Looking among crystals that contain molybdenum for a set minimum direct gap

A minimum direct gap of 0.45 eV, to within 0.04 eV, is wanted from among 11 crystals that contain molybdenum. The minimum direct gap is worked out in FLEUR with LDA (VWN), one crystal at a time. Geometries come from an earlier relaxation with r2SCAN+D3(BJ).

The table lists the mean atomic mass of each candidate, which is already known.

| candidate | mean atomic mass (u) |
|---|---|
| WMoTe2Se2 (P-6m2) | 115 |
| MoSeS (P-3m1) | 69 |
| MoTeSe (P-6m2) | 101 |
| WMoSe4 (Pmmn) | 99 |
| MoS2 (P6_3/mmc) | 53 |
| MoS2 (R3m) | 53 |
| Mo2SeS3 (P-3m1) | 61 |
| WMoSe2S2 (Cm) | 84 |
| WMoS4 (P-6m2) | 68 |
| Mo2TeSeS2 (P3m1) | 77 |
| WMoTe2Se2 (P3m1) | 115 |

For crystals that contain molybdenum, earlier results link a higher mean atomic mass with a smaller minimum direct gap in most cases. That trend steers the choice of candidate. The search starts with Mo2SeS3, whose minimum direct gap comes out at 0.95 eV. That is too high, so next comes a crystal with a higher mean atomic mass: WMoSe4, at 99 u. It gives 1.16 eV. This breaks the rule of thumb, as WMoSe4 lies further from the target. Mean atomic mass is not everything, so the search carries on. Since the value is too high, WMoTe2Se2 (P-6m2) is chosen for its higher mean atomic mass of 115 u. Its result is 0.43 eV. That result meets the target of 0.45 eV, and the search stops after three runs.